## The biaxial strain in the (11-20) plane at which KIn9Ni2 (P6/mmm) reaches a target density

We search for the biaxial strain in the (11-20) plane that sets the density of KIn9Ni2 (P6/mmm) to 6.846 g/cm³ within 0.020 g/cm³. Each run uses PBEsol in VASP 6.6.1. Calculations are available only at -2, -1, 0, +1 and +2 %.

We start at 0 %. This gives 7.005 g/cm³. The result to date is too high. The next step follows from the fact that stretching a crystal usually lowers its density. Setting +2 % gives 6.839 g/cm³.

The target, 6.846 g/cm³, is thus met within the tolerance. In total the search took two runs. By interpolation, the setting for exactly 6.846 g/cm³ is about +1.92 %.